Which biaxial strain in the (0001) plane gives AlGa2N3 (P3m1) a mean nearest-neighbour distance of 1.922 Å, within 0.002 Å? Runs with PBEsol in VASP 6.6.1 settle it. You can run the calculation at 0, +1.5, +3 and +4.5 %, but at no other setting.

The first run, at +4.5 %, gives 1.936 Å. The value so far is too high. Since stretching a crystal usually moves its atoms apart, the next setting is +1.5 %, which gives 1.929 Å.

The change helped but was not enough. At 0 %, further along, the result is 1.918 Å. Result: no suitable setting. The target 1.922 Å falls between the results of the adjacent settings 0 % and +1.5 %, both outside the tolerance. Best is 0 %, with 1.918 Å, and a linear estimate gives about +0.5 %.